Target: a density of 15.490 g/cm³ ± 0.020 g/cm³ for WC (WC type), by adjusting the biaxial strain in the (10-10) plane. Calculations: PBEsol, GPAW 26.7.0. Settings available for runs: 0, +0.75, +1.5 and +2.25 %. Intermediate values are not covered.

Starting at 0 %, the result is 15.807 g/cm³. The current result is too high, and stretching a crystal usually lowers its density. The search therefore moves to +1.5 % and obtains 15.479 g/cm³. This matches the target of 15.490 g/cm³ within tolerance. The search stops after two runs. The runs suggest, by interpolation, that exactly 15.490 g/cm³ lies at about +1.450 %.